Our aim was to identify, among 12 crystals of three elements, a crystal with a Young's modulus of 280.8 GPa to within 9.0 GPa. Each candidate's Young's modulus was calculated in turn with MACE-MPA-0 in MACE 0.3.16.

For each of the candidates, the volume per atom is available from previous calculations, as shown below.

```
candidate         volume per atom (Å³)
Pd3PtSi4 (Amm2)                 14.183
HfTa3O8 (Cmmm)                  10.550
GePb4C3 (Amm2)                  21.809
LaSn2Pb (P4/mmm)                28.692
GaIn4P5 (R3m)                   25.610
Ti2NbN3 (P-3m1)                  9.964
Zn2SeS (R3m)                    21.953
V6PdSi (Pm-3)                   13.206
TiNb2N3 (Immm)                  10.482
TaNbSi (Ima2)                   16.230
Zn2TeSe (P-6m2)                 21.702
Ru4Si3Sn (R3)                   14.405
```

Among crystals of three elements, a larger volume per atom has generally gone together with a lower Young's modulus in earlier results, so the search was steered accordingly. The first candidate was Pd3PtSi4, whose Young's modulus came out as 162.8 GPa. This is too low, so we turned next to a crystal with a smaller volume per atom, namely Ti2NbN3, whose volume per atom is 9.964 Å³. It gave 366.7 GPa. Following a straight line through the previous two results, we looked for a volume per atom near 11.741 Å³. The best match left was HfTa3O8, with 10.550 Å³, and it gave 205.7 GPa. Since the value lay below the target, the next candidate was TiNb2N3, which has a smaller volume per atom of 10.482 Å³, and its calculation returned 282.3 GPa. This is the crystal that was sought, so the search ended here after four runs.